# Search for the uniaxial strain along z that yields a target pressure in ZrC (rock salt)

For ZrC (rock salt), the uniaxial strain along z yielding a pressure of −2.2 GPa to within 0.4 GPa is sought. PBE calculations with the unnamed code are used for this purpose. Runs could be performed at -3, -2.5, -2, -1.5, -1, -0.5, +0.5, +1, +1.5, +2, +2.5 and +3 % only.

At −2.5 %, a value of 6.2 GPa is obtained. −0.5 % was tried next, because the value so far was too high and stretching a crystal lowers the pressure in it. It gave 1.1 GPa. The target is estimated at roughly +0.79 % by a straight line through the last two points. The calculation is performed at the nearest available setting, +1 %, giving −2.1 GPa. With this value, the target of −2.2 GPa is reached within the tolerance after three runs, and the search was stopped.